### A target density among crystals of two elements

Which of these 13 crystals of two elements reaches a density of 7.9 g/cm³? A miss of up to 0.5 g/cm³ is allowed. We compute the density of one candidate after another, using LDA in VASP 6.6.1. The known values of mean atomic mass for the candidates are as follows.

```
candidate,structure,mean atomic mass (u)
Ta3Ru,Fm-3m,161.0
TaRu,CsCl type,141.0
MgCd3,Fm-3m,90.4
InSe,R3m,96.9
LiMg,P4/mmm,15.6
LuCd,CsCl type,143.7
CaSe,zinc blende,59.5
La2C3,I-43d,62.8
SmS,zinc blende,91.2
AuTc3,Cu3Au type,122.0
Si3N4,Fd-3m,20.0
AlSn,WC type,72.8
LiMg5,P-6m2,21.4
```

Earlier results for crystals of two elements show a pattern. Those with a higher mean atomic mass mostly have a higher density. This guides our choice.

We begin with AuTc3. It gives 14.2 g/cm³. That is too high. So we pick a crystal with a lower mean atomic mass: CaSe, whose mean atomic mass is 59.5 u. It gives 3.0 g/cm³. The last two results, joined by a straight line, point to a mean atomic mass of roughly 86.8 u. Next: MgCd3 (90.4 u), result 7.6 g/cm³. So this crystal is the one sought. We stop here.